The task is to find the pressure that gives Tl3AsSe3 (R3m) a density of 8.2 g/cm³. The result may differ from the target by 0.1 g/cm³. Each run uses r2SCAN in GPAW. Calculations are available only at 0, 1, 2 and 3 GPa.

A first calculation at 0 GPa yields 7.3 g/cm³. The current value is too low. From physics, pressure raises the density. The search therefore moves to 1 GPa. This run gives 7.7 g/cm³.

A straight line through the two latest runs suggests about 2.2 GPa. The run is made at 2 GPa, the closest available setting. It gives 7.9 g/cm³. The last two runs define a straight line. That line meets the target at about 3.5 GPa. The next run is at the nearest available setting, 3 GPa, and gives 8.2 g/cm³. This is within the tolerance of the target. The search stops here.